# Exercise: screening crystals of space group P-3m1 by minimum direct gap

Calculations with PBE0@PBE in GPAW, one candidate at a time, are used to find which of 9 crystals of space group P-3m1 has a minimum direct gap of 1.862 eV, within 0.090 eV. These calculations start from structures that had already been relaxed with rev-vdW-DF2. For each candidate, the mean atomic mass is known in advance. It is listed here.

| candidate | mean atomic mass (u) |
|---|---|
| Ga2Cd2O5 | 49 |
| Ge2As2Te5 | 104 |
| ZrSeS | 67 |
| Y2Ge2Te5 | 107 |
| MoTeSe | 101 |
| CdGe2I6 | 113 |
| GeBi4Te7 | 150 |
| SnSeS | 77 |
| MgIn2H8 | 24 |

We can be guided by a trend seen before in crystals of space group P-3m1: those with a higher mean atomic mass mostly have a smaller minimum direct gap. We start with MgIn2H8. The calculation gives 5.300 eV. Too high. We therefore choose Y2Ge2Te5, whose mean atomic mass is higher (107 u), and find 1.921 eV. Since this crystal meets the target, the search is finished after two runs.